The aim is to find, among 13 films that contain tantalum, a crystal whose density of states near the Fermi level is 0.87 states/eV per atom within 0.02 states/eV per atom. Each candidate is calculated in turn with PBEsol in the unnamed plane-wave code. Previous calculations give the mean nearest-neighbour distance of all candidates. They are shown in the following table.

| candidate | crystal structure | film | mean nearest-neighbour distance (Å) |
|---|---|---|---|
| Ta6V7(10-11) | R-3m | 8.5 Å | 2.556 |
| Ta4N5(001) | I4/m | 8.5 Å | 2.054 |
| TaW(010) | P2/m | 6.8 Å | 2.712 |
| TiTa4Mo5(110) | P4/mmm | 9.0 Å | 2.686 |
| Ta2Si(101) | I4/mcm | 9.7 Å | 2.565 |
| Ta2Mo2CN(100) | I-4m2 | 4.3 Å | 2.096 |
| TaWMoP3(010) | Amm2 | 9.7 Å | 2.436 |
| TiTaAl2Ru4(11-20) | R-3m | 6.4 Å | 2.557 |
| Ta6Al7(10-11) | R-3m | 4.4 Å | 2.581 |
| TaNbN(11-20) | P3m1 | 4.6 Å | 2.054 |
| TaCo2Cu(11-20) | P3m1 | 4.0 Å | 2.378 |
| Ta3WMo2(101) | P4/mmm | 6.1 Å | 2.633 |
| TiTa2Nb2N5(100) | C2/m | 13.9 Å | 2.092 |

Earlier results are available for films that contain tantalum. They show that the density of states near the Fermi level mostly rises with the mean nearest-neighbour distance, so a larger mean nearest-neighbour distance points to a higher density of states near the Fermi level. This guides the selection.

Candidate 1 is Ta4N5(001). Its density of states near the Fermi level is 0.36 states/eV per atom.

Too low a result calls for a larger mean nearest-neighbour distance. The candidate Ta6Al7(10-11), at 2.581 Å, gives 0.76 states/eV per atom.

The value lies below the target. The next choice is TiTa4Mo5(110), with a larger mean nearest-neighbour distance of 2.686 Å. It gives 0.93 states/eV per atom.

From a straight line through the last two results, the target lies at a mean nearest-neighbour distance of about 2.649 Å. The next candidate is Ta3WMo2(101), with 2.633 Å. Its result is 0.86 states/eV per atom.

At 0.86 states/eV per atom, Ta3WMo2(101) meets the target of 0.87 states/eV per atom, after four runs.